Which of the crystals that contain copper had the wanted maximum zone-centre phonon frequency without LO shift

Which of 12 crystals that contain copper had a maximum zone-centre phonon frequency without LO shift of 170.24 cm⁻¹, within 10.00 cm⁻¹? The maximum zone-centre phonon frequency without LO shift was calculated for one candidate at a time with PET-OMAD-S in UPET.

The mean atomic mass was already known for every candidate, as the table below lists.

| candidate | structure | mean atomic mass (u) |
|---|---|---|
| Al2NiCu | Heusler | 44.1 |
| ZnCu2SiSe4 | I-42m | 67.1 |
| TiCu | Pnma | 55.7 |
| In3CuSb2Te2 | P-4m2 | 113.3 |
| Ga2InCuO4 | P-6m2 | 47.7 |
| GaCu6Si | Pmm2 | 59.9 |
| Ba2Cu2SbP | P-6m2 | 92.4 |
| Al4CuAu | I422 | 61.4 |
| Al3CuTe2S3 | P-62m | 55.1 |
| CuAu3 | Cu3Au type | 163.6 |
| KCuTe | P4/nmm | 76.7 |
| Ti2AlCu | P4/mmm | 46.6 |

This rule held for crystals that contain copper in earlier results: those with a higher mean atomic mass mostly had a lower maximum zone-centre phonon frequency without LO shift. It shaped the order of the search. The calculation for In3CuSb2Te2, the first candidate, gave 181.59 cm⁻¹. The value was too high, pointing to a higher mean atomic mass. The next candidate, CuAu3 with 163.6 u, gave 163.41 cm⁻¹. This was the crystal in question, since its value lay within the tolerance of the target.